Finding the biaxial strain in the (111) plane that gives GaP (zinc blende) the wanted maximum zone-centre phonon frequency without LO shift

We're searching for the biaxial strain in the (111) plane that gives GaP (zinc blende) a maximum zone-centre phonon frequency without LO shift of 340.9 cm⁻¹, plus or minus 0.2 cm⁻¹, by running PBE in VASP 6.6.1 at several settings. Runs exist for -0.8, 0, +0.8 and +1.6 %. Those are the only settings we can pick from.

At 0 %, the first calculation comes out at 343.6 cm⁻¹. That's over the target, and a single run doesn't show the direction. So we try +1.6 %, and that gives 340.2 cm⁻¹. The target lies between the results at 0 % and +1.6 %, so we try +0.8 %, which sits between them. It gives 341.4 cm⁻¹. Here we run out of settings. The target, 340.9 cm⁻¹, falls between the results for +0.8 % and +1.6 %, which sit next to each other in the list, yet both miss the tolerance. The nearest is +0.8 % with 341.4 cm⁻¹, and a linear estimate between them puts the target at roughly +1.13 %.